### Mean nearest-neighbour distance of LaVO4 (I4_1/amd) as a function of pressure

The aim is to find the pressure at which LaVO4 (I4_1/amd) has a mean nearest-neighbour distance of 1.818 Å, within 0.001 Å. The mean nearest-neighbour distance is calculated with LDA in Quantum ESPRESSO. Calculations are available only at 0, 1.5, 3 and 4.5 GPa.

A first calculation at 0 GPa gives 1.823 Å.

Given that pressure usually brings the atoms closer together and that the present value is too high, the next run uses 1.5 GPa. Its result is 1.818 Å. This run is within the tolerance, and the search concludes after two runs.